Using PBEsol in the unnamed plane-wave code, the longitudinal speed of sound was calculated for one candidate at a time, to find which of 10 crystals of three elements reaches 6.9 km/s, within 0.2 km/s.

Earlier calculations give the following values of mean nearest-neighbour distance for the candidates.

```
candidate,structure,mean nearest-neighbour distance (Å)
YIn4N5,C2/m,2.298
CdPbO3,R-3,2.171
Cu2PtRh,I4/mmm,2.605
PtSnO2,R-3m,2.062
HfCu2Se3,C2/m,2.431
Sn2TeSe,R-3m,3.025
MgVO3,Cmcm,1.822
Cs4PdPt,R-3m,3.456
TaAlO4,C2/m,1.866
Ca3MnO4,P4/mmm,2.250
```

Within crystals of three elements, the mean nearest-neighbour distance and the longitudinal speed of sound have mostly moved in opposite directions in earlier results: a larger mean nearest-neighbour distance, a lower longitudinal speed of sound. That helps decide where to look. The search begins with CdPbO3, which gives 4.5 km/s. Below the target, so the search turns to a smaller mean nearest-neighbour distance. For TaAlO4, with a mean nearest-neighbour distance of 1.866 Å, the result is 6.9 km/s. This crystal meets the target of 6.9 km/s and is the one we wanted. The search took two runs.